Finding the biaxial strain in the (010) plane that gives YScAlN3 (Imm2) a chosen volume per atom

We want the biaxial strain in the (010) plane that brings the volume per atom of YScAlN3 (Imm2) to 11.456 Å³, to within 0.020 Å³. Calculations with PET-OMat-S in UPET are used to find it. The workflow can run calculations only at -3, -2, -1 and 0 %.

We start at 0 % and obtain 11.749 Å³. The next run uses −1 %. It was chosen because the value so far is too high and because stretching a crystal usually gives it more volume. The result is 11.602 Å³. A straight line through the last two runs reaches the target at about −2.0 %. The nearest setting available is −2 %, which gives 11.454 Å³. That is close enough to 11.456 Å³ to fall within the tolerance, and the search stops after three runs.